You wanted to know at which pressure K3AuO (Pm-3m) has a lattice parameter a of 4.97 Å, to within 0.01 Å. I ran r2SCAN in GPAW at several settings to find out. Keep in mind that the calculations can only be done at 0, 1.5, 3 and 4.5 GPa.

At 0 GPa, the first result was 5.22 Å. With the current value too high, and given that pressure usually shortens the lattice parameters, the sensible next step was 1.5 GPa. It produced 5.12 Å. Since the last step moved toward the target without reaching it, I continued to 3 GPa and got 5.04 Å. From a linear estimate through the last two runs, the target should be at about 4.3 GPa. At 4.5 GPa, the nearest available setting, the result was 4.97 Å. The target is met at 4.5 GPa, with 4.97 Å, and the search took four runs.

All of the runs above are collected here in the order I ran them.

```
pressure (GPa)  a (Å)
0                5.22
1.5              5.12
3                5.04
4.5              4.97
```